### Ionisation energy among sheets that contain iodine

We search 9 sheets that contain iodine for an ionisation energy of 6.27 eV, within 0.06 eV. The calculations use HSE06@PBE in GPAW. One candidate is done at a time. The geometries come from an earlier relaxation with rev-vdW-DF2.

Each candidate has a known band gap from earlier work. The values are these:

| candidate | form | band gap (eV) |
|---|---|---|
| InI | 2 layers | 2.21 |
| Ge2IN | 2 layers | 1.31 |
| GeI2 | single layer | 2.87 |
| PbIF | single layer | 3.13 |
| LiAgReI6 | single layer | 1.79 |
| TlI | 3 layers | 2.73 |
| GeSnPI | single layer | 1.52 |
| TlAuI4 | single layer | 1.37 |
| PbI2 | single layer | 3.25 |

In sheets that contain iodine, the ionisation energy is mostly higher where the band gap is larger. Earlier results show this, and we use it to choose.

1. First candidate: PbI2, giving 6.80 eV.
2. The result is above the target. So the next pick is GeI2, with a smaller band gap of 2.87 eV. It gives 6.25 eV.

This crystal matches the target 6.27 eV. The search stops after two runs.